Crystals that contain aluminium with a prescribed formation energy

This entry seeks, among 12 crystals that contain aluminium, one with a formation energy of −0.5903 eV/atom, within 0.0600 eV/atom. The formation energy is calculated for one candidate at a time with PET-MAD-S 1.6 in UPET. From earlier calculations, the volume per atom of every candidate is already known:

```json
[
  {"candidate": "AlInBiP (Pmm2)", "volume per atom (Å³)": 28.500},
  {"candidate": "AlGa3Sb4 (P-4m2)", "volume per atom (Å³)": 29.067},
  {"candidate": "AlInP2 (Cm)", "volume per atom (Å³)": 22.999},
  {"candidate": "Al2In3Sb4N (R3m)", "volume per atom (Å³)": 28.653},
  {"candidate": "Sc3AlInN5 (R3m)", "volume per atom (Å³)": 10.935},
  {"candidate": "Ti2AlN (P6_3/mmc)", "volume per atom (Å³)": 13.153},
  {"candidate": "Al2Ga2SbAs3 (C2)", "volume per atom (Å³)": 24.345},
  {"candidate": "YSc4AlN6 (C2/m)", "volume per atom (Å³)": 11.428},
  {"candidate": "Al3InN4 (Pm-3m)", "volume per atom (Å³)": 9.514},
  {"candidate": "AlAs (wurtzite)", "volume per atom (Å³)": 22.946},
  {"candidate": "Al6GaSbAs6 (Cm)", "volume per atom (Å³)": 23.779},
  {"candidate": "AlCl3 (Cmcm)", "volume per atom (Å³)": 23.820}
]
```

In earlier results for crystals that contain aluminium, crystals whose volume per atom is larger mostly had a higher formation energy. The search follows this rule within the family.

For Ti2AlN, the first candidate, the calculation gives −1.3102 eV/atom. The value is below the target. A candidate with a larger volume per atom, AlAs at 22.946 Å³, gives −0.6065 eV/atom. This is the crystal the search was looking for, found after two runs.